### Screening crystals of space group P6_222 for a given band gap

Among 9 crystals of space group P6_222, one with a band gap of 3.657 eV, within 0.100 eV, is sought. Calculations use r2SCAN in GPAW, for one candidate at a time. All structures were first relaxed with PBE. The calculations here used those structures. The mean atomic mass of each candidate is already known. The table lists it.

```
candidate  mean atomic mass (u)
SnO2                       50.2
NbSi2                      49.7
MoSi2                      50.7
GeO2                       34.9
CrSi2                      36.1
SiO2                       20.0
LaPt2B                    135.0
NbGe2                      79.4
TaSi2                      79.0
```

Among crystals of space group P6_222, earlier results link a higher mean atomic mass to a smaller band gap in most cases. This guides the search. We start with NbSi2. The calculated band gap is 0.000 eV. This is too low. So a crystal with a lower mean atomic mass is next: SiO2, with a mean atomic mass of 20.0 u. It gives 6.211 eV. From the last two results, a linear estimate gives a mean atomic mass of about 32.2 u. Among the remaining crystals, GeO2 is nearest, at 34.9 u. The calculation gives 3.642 eV. This is the crystal that was sought.